This exercise looks for a refractive index of 2.580, within 0.040, among 11 crystals of space group C2. Candidates are run one after the other with PBEsol in VASP 6.6.1. Previous calculations provide the minimum direct gap of each candidate. The table lists them.

| candidate | minimum direct gap (eV) |
|---|---|
| HfSi2O6 | 5.3 |
| Li2Ga2TeSe3 | 2.0 |
| TiSn2O6 | 3.0 |
| TiSi2O6 | 4.3 |
| Mg2Cd2Te3Se | 1.4 |
| Al2Ag2SeS3 | 1.6 |
| B3BiO6 | 4.3 |
| Ge2SnO6 | 2.7 |
| AlB2BiO6 | 4.4 |
| YScSi2O7 | 4.9 |
| ZrSi2O6 | 5.4 |

Among crystals of space group C2, a larger minimum direct gap has mostly gone with a lower refractive index in earlier results. The search uses this to choose candidates. Starting with YScSi2O7, we get 1.860. Since the value is below the target, the next choice is Li2Ga2TeSe3, whose minimum direct gap is smaller at 2.0 eV. The result is 2.547. This crystal is the one that was looked for, and the search ends.